# A search over crystals that contain cadmium for a set minimum direct gap

This example searches among 15 crystals that contain cadmium. The goal is a minimum direct gap of 0.41 eV, within 0.10 eV. Each run calculates one candidate with PBE in CP2K 2026.2. Before these calculations, the structures had been relaxed with r2SCAN. The table lists the known mean atomic mass of each candidate.

\begin{tabular}{lrr}
\hline
candidate & structure & mean atomic mass (u) \\
\hline
YNbCd2O6 & Cc & 50 \\
ZnCdHgTe3 & Cm & 127 \\
Mg2Cd4Se3S3 & P3m1 & 69 \\
ZnCd2WN4 & Pc & 66 \\
MgCd2S3 & Imm2 & 58 \\
CdPbSeS & P3m1 & 108 \\
MgCdSiGeO6 & R3 & 33 \\
Ca2CdGeO5 & Pmm2 & 38 \\
CdS & P6\_3mc & 72 \\
Mg3Zn2Cd3Se8 & Pm & 73 \\
MgCdWGeO6 & R3 & 49 \\
ZnCdSe2 & P3m1 & 84 \\
CdZnS2 & P3m1 & 60 \\
Mg3Zn2Cd3S8 & Pm & 50 \\
Cd6Te4SeS & P3 & 108 \\
\hline
\end{tabular}

Among crystals that contain cadmium, a higher mean atomic mass mostly goes with a smaller minimum direct gap. This is known from earlier results, and it guides our choice.

The first candidate is Ca2CdGeO5. Its minimum direct gap comes out as 1.90 eV.

The value is above the target. The next candidate should have a higher mean atomic mass. We take ZnCdSe2, whose mean atomic mass is 84 u. The result is 0.61 eV.

The result lies above the target. So we turn to Cd6Te4SeS, which has a higher mean atomic mass of 108 u. Its value is 0.40 eV.

This matches the target of 0.41 eV, so this crystal is the answer.